# Screening point defects in crystals that contain tungsten for a given change in volume per atom

Aim: among 12 point defects in crystals that contain tungsten, find one with a change in volume per atom of -0.719 % (tolerance 0.040 %). Each candidate is calculated in turn with PET-OMat-S+D3(BJ), using UPET. From previous calculations, the distance to the site's neighbours of each candidate is as follows.

```json
[
  {"candidate": "W3MoS8", "crystal structure": "Pmm2", "defect": "As-doped, cell of 24 atoms", "mean distance to neighbours (Å)": 2.5640},
  {"candidate": "WSnSeS3", "crystal structure": "P3m1", "defect": "As-doped, −1% biaxial strain in the (0001) plane, cell of 24 atoms", "mean distance to neighbours (Å)": 2.5963},
  {"candidate": "WMo3Te4Se4", "crystal structure": "P3m1", "defect": "I-doped, cell of 36 atoms", "mean distance to neighbours (Å)": 2.7128},
  {"candidate": "CrWSe2S2", "crystal structure": "P3m1", "defect": "As-doped, −2% biaxial strain in the (0001) plane, cell of 24 atoms", "mean distance to neighbours (Å)": 2.4429},
  {"candidate": "W2TeSe2S", "crystal structure": "P3m1", "defect": "8.33% Br", "mean distance to neighbours (Å)": 2.6471},
  {"candidate": "WMoSe2S2", "crystal structure": "P3m1", "defect": "Ta-doped, cell of 24 atoms", "mean distance to neighbours (Å)": 2.4980},
  {"candidate": "WMo3TeSe7", "crystal structure": "Cm", "defect": "S-doped, cell of 24 atoms", "mean distance to neighbours (Å)": 2.4100},
  {"candidate": "WMo3Se4S4", "crystal structure": "P3m1", "defect": "Sb-doped, cell of 36 atoms", "mean distance to neighbours (Å)": 2.7390},
  {"candidate": "W3MoSe4S4", "crystal structure": "P3m1", "defect": "As-doped, cell of 36 atoms", "mean distance to neighbours (Å)": 2.5660},
  {"candidate": "W2Mo2Se7S", "crystal structure": "Cm", "defect": "12.5% V", "mean distance to neighbours (Å)": 2.4716},
  {"candidate": "W2Mo2SeS7", "crystal structure": "Cm", "defect": "P-doped, cell of 24 atoms", "mean distance to neighbours (Å)": 2.4488},
  {"candidate": "WMo3Se3S5", "crystal structure": "Cm", "defect": "Re-doped, cell of 24 atoms", "mean distance to neighbours (Å)": 2.4522}
]
```

For point defects in crystals that contain tungsten, a larger distance to the site's neighbours has mostly gone with a larger change in volume per atom in earlier results. This guides the choice here.

The first crystal calculated is Ta-doped WMoSe2S2, giving 0.552 %. Result above target. Next candidate S-doped WMo3TeSe7, whose distance to the site's neighbours of 2.4100 Å is smaller. It gives -0.743 %. Match found: this is the crystal that was looked for. Search closed.